Which of 11 crystals that contain tungsten has a longitudinal speed of sound of 7.4 km/s within 0.1 km/s? To answer this, candidates were calculated one after another using MACE-MPA-0 as implemented in MACE 0.3.16. The table below gives the volume per atom of each candidate, taken from earlier calculations.

<table>
<tr><th>candidate</th><th>volume per atom (Å³)</th></tr>
<tr><td>ErWO4 (Cmmm)</td><td>13.3</td></tr>
<tr><td>Ni4WMo3 (P-6m2)</td><td>13.3</td></tr>
<tr><td>TiTaW2 (P4/mmm)</td><td>16.6</td></tr>
<tr><td>CoWSi2Ge2 (P4/mmm)</td><td>13.6</td></tr>
<tr><td>VWB4 (Pmma)</td><td>8.3</td></tr>
<tr><td>WB4 (Immm)</td><td>8.6</td></tr>
<tr><td>Ba2WTeO8 (I-4)</td><td>17.7</td></tr>
<tr><td>Nb3Pt4WSi4 (Pm)</td><td>15.0</td></tr>
<tr><td>VW2Si4Ge2 (Cm)</td><td>13.9</td></tr>
<tr><td>TiNbWN3 (Pm)</td><td>10.1</td></tr>
<tr><td>AlGaW6 (Pm-3)</td><td>15.5</td></tr>
</table>

Previous results for crystals that contain tungsten show a general tendency for the longitudinal speed of sound to be lower when the volume per atom is larger, and candidates were chosen with this in mind.

The first candidate is ErWO4, for which the longitudinal speed of sound comes out at 5.7 km/s.

Being below the target, this result points to a smaller volume per atom. WB4, with 8.6 Å³, was therefore calculated next and gives 7.7 km/s.

Joining the last two points by a straight line suggests a volume per atom of roughly 9.3 Å³. We therefore calculated TiNbWN3 (10.1 Å³), the closest of those left, obtaining 7.4 km/s.

This crystal meets the requirement, and no further candidates were examined.